**Ga3AlN4 (P-43m): search over strain along [111] under uniaxial stress for a target volume per atom**

Calculations with PBEsol in VASP were used to find the strain along [111] under uniaxial stress that brought the volume per atom of Ga3AlN4 (P-43m) to 11.137 Å³, within 0.007 Å³. Only the settings -1, -0.5, 0, +0.5 and +1 % were available for runs.

The series began at +1 %, with a result of 11.210 Å³. So far the result was too high. It is known that stretching a crystal usually gives it more volume. On that basis 0 % was chosen next. It gave 11.136 Å³.

The result lay within the tolerance, so the search stopped there. For exactly 11.137 Å³, interpolation between the runs gave a setting of about +0.014 %.